# Search over pressure for a chosen lattice parameter c of TiAl6Ru3 (Amm2)

For TiAl6Ru3 (Amm2), the pressure that gives a lattice parameter c of 14.5649 Å, within 0.0300 Å, is sought with r2SCAN calculations in the unnamed plane-wave code. Available settings for runs: 0, 5, 10 and 20 GPa, and none in between.

The first run, at 0 GPa, gives 14.8657 Å. The value so far is too high. Since pressure usually shortens the lattice parameters, the next run uses 10 GPa, which gives 14.5594 Å. That is close enough to 14.5649 Å, within tolerance, so no further run is made. By interpolation, about 9.82 GPa would give exactly 14.5649 Å.